Target band gap of SiC (R3m): determination of the required shear strain between [11-20] and [1-100]

At which shear strain between [11-20] and [1-100] does the band gap of SiC (R3m) come to 1.31 eV, within 0.03 eV? This is answered by PBEsol calculations carried out in VASP. Only 0, +2.25, +4.5 and +6.75 % are supported as settings for new runs.

The first run, at 0 %, gives 1.74 eV. The opening run at the outermost setting gave too high a value. The search was accordingly continued on the only side left, with +2.25 %, for which 1.53 eV was obtained. A linear estimate from the last two runs puts the target near +4.6 %. At +4.5 %, the closest setting available, 1.30 eV is obtained. With this, 1.31 eV is matched within the tolerance after three runs, and the search is closed.